Out of 10 crystals that contain silver, we want one whose maximum zone-centre phonon frequency without LO shift comes to 217.8 cm⁻¹, with a tolerance of 7.0 cm⁻¹. The maximum zone-centre phonon frequency without LO shift is computed with PET-OMAD-S in UPET, one candidate after another. We already know the mean atomic mass of all candidates. Here it is:

| candidate | mean atomic mass (u) |
|---|---|
| AgAuPd6Sn4 (C2/m) | 118.2 |
| In2CoAg3O6 (C2/m) | 59.0 |
| AgIr3 (P4/mmm) | 171.1 |
| HfAgSi2 (P4/nmm) | 85.6 |
| CaAgAs (P-62m) | 74.3 |
| LiAlAg2 (Heusler) | 62.4 |
| Ag9Pd5 (P3m1) | 107.4 |
| AlAg2Ru2As (P4mm) | 86.6 |
| LiIn2AgTe4 (I-4) | 106.9 |
| Lu4Ag2AuIr (R-3m) | 163.1 |

The choice is guided by what earlier results show for crystals that contain silver: where the mean atomic mass is higher, the maximum zone-centre phonon frequency without LO shift is mostly lower.

We start with AlAg2Ru2As, which gives 338.3 cm⁻¹. Too high. We pick AgAuPd6Sn4, whose mean atomic mass is higher at 118.2 u, and obtain 187.2 cm⁻¹. The last two results give a linear estimate of about 111.8 u for the mean atomic mass. Of the crystals still left, Ag9Pd5 is closest at 107.4 u. Its result is 213.3 cm⁻¹. Its value is close enough to 217.8 cm⁻¹, which makes it the crystal we wanted. The search took three runs.